Finding the biaxial strain in the (0001) plane at which TaNb2N3 (P-6m2) attains a chosen volume per atom

At what biaxial strain in the (0001) plane does TaNb2N3 (P-6m2) reach a volume per atom of 11.20 Å³, within 0.02 Å³? I addressed this with a series of PET-OMat-S calculations in UPET. Calculations can be carried out only at the following settings: 0, +0.75, +1.5 and +2.25 %.

The initial calculation at 0 % resulted in 11.05 Å³. It is known that stretching a crystal usually gives it more volume. As my value so far was too low, I moved to +1.5 %, where the calculation gave 11.32 Å³.

A straight line through the last two runs reaches the target at about +0.83 %. The nearest available setting is +0.75 %, which gave 11.19 Å³. This lies within the tolerance around the target of 11.20 Å³, so I ended the search after three runs.